The task is to find the share of Ru replaced by Ir that brings the mean nearest-neighbour distance of Ru (hcp) to 2.6538 Å, within 0.0040 Å. Each run is a calculation with r2SCAN in the unnamed plane-wave code. Runs are possible only at the settings 0, 25, 50, 75 and 100 %.

A first calculation at 0 % yields 2.6404 Å.

A first result below the target at the outermost setting leaves only one direction open. The search therefore turns to 50 % and finds 2.6627 Å.

The linear estimate is 30 %. Of the available settings, 25 % is nearest. It yields 2.6521 Å.

That is close enough to 2.6538 Å. No further run is needed.

The table that follows repeats each run described above. The runs are given in the order in which they were made.

<table>
<tr><th>share replaced (%)</th><th>mean nearest-neighbour distance (Å)</th></tr>
<tr><td>0</td><td>2.6404</td></tr>
<tr><td>50</td><td>2.6627</td></tr>
<tr><td>25</td><td>2.6521</td></tr>
</table>